### The density of Al (fcc) as a function of share of Al replaced by Ga: locating a target value

Using r2SCAN in VASP 6.6.1, we search for the share of Al replaced by Ga at which the density of Al (fcc) equals 5.6 g/cm³, give or take 0.2 g/cm³. Calculations are available only at 0, 12.5, 50, 75 and 100 %, so the answer has to be one of these settings.

Starting at 50 %, we find 4.9 g/cm³.

The value is below the target. With only one point we cannot tell the direction, so we try 100 % as well, which gives 6.5 g/cm³.

Drawing a straight line through the last two results, we expect the target near 72 %. We therefore run at 75 %, the closest available setting, and obtain 5.7 g/cm³.

With 5.7 g/cm³ at 75 %, the target of 5.6 g/cm³ is met, after three runs.